### Screening crystals that contain silicon for a target Young's modulus

To find a crystal among 12 crystals that contain silicon with a Young's modulus of 372 GPa, within 10 GPa, the candidates were calculated one by one with PET-OMat-S+D3(BJ), using UPET. Before the search, the volume per atom of every candidate was available from earlier work, and these values were tabulated as follows.

```
candidate      structure  volume per atom (Å³)
Cs3La3Si2Br4          Cc                39.825
Ga2CdSiAs4         I-42m                23.428
ZnCdCu4Si2Se8         Pm                21.471
Zr3Si3N8              R3                11.711
MgZnIn2Si2N6          P1                11.994
SiGeO4              Cmmm                 8.712
Si3N4              I-43d                 9.588
TiSiC2               R3m                11.640
Si2SeS3            P-3m1                18.949
Si3Ge3N8             P-6                11.409
SiGe3Sn2N8            Pm                13.261
MgInSiN3              Cc                12.075
```

For crystals that contain silicon, a larger volume per atom had mostly coincided with a lower Young's modulus in earlier results, so candidates were selected with this in mind. The first candidate was Ga2CdSiAs4, whose Young's modulus came out as 86 GPa. The value fell short of the target, and SiGeO4, whose volume per atom of 8.712 Å³ was smaller, was calculated next. It gave 372 GPa. This was the crystal that had been sought, and the search ended there.